Minimum optical phonon frequency of CdPbTeSe (R3m) and the biaxial strain in the (0001) plane required for a given value

Which biaxial strain in the (0001) plane gives CdPbTeSe (R3m) a minimum optical phonon frequency of 39 cm⁻¹, to a tolerance of 1 cm⁻¹? Runs with PET-MAD-S 1.6 in UPET 0.3.1 settle the question. The settings open to calculation are restricted to 0, +1, +2 and +3 %.

Starting at 0 %, one obtains 52 cm⁻¹. At the extreme setting used first, the value was too high. This leaves only the settings on one side to be tried. The run at +1 % gives 47 cm⁻¹.

The straight line through the two most recent results meets the target at about +2.6 %. The nearest possible setting is +3 %, and it gives 35 cm⁻¹. Drawing a straight line through the two latest results gives roughly +2.3 %. The run is made at +2 %, the nearest available, and returns 41 cm⁻¹. The target of 39 cm⁻¹ lies between the results for +2 % and +3 %, which are neighbouring settings, but neither falls within the tolerance. The closer of the two is +2 %, at 41 cm⁻¹. A linear interpolation between them reaches the target at about +2.3 %.

The following table gives every run, in the sequence in which it was performed.

| strain (%) | min. optical phonon at Γ (cm⁻¹) |
|---|---|
| 0 | 52 |
| 1 | 47 |
| 3 | 35 |
| 2 | 41 |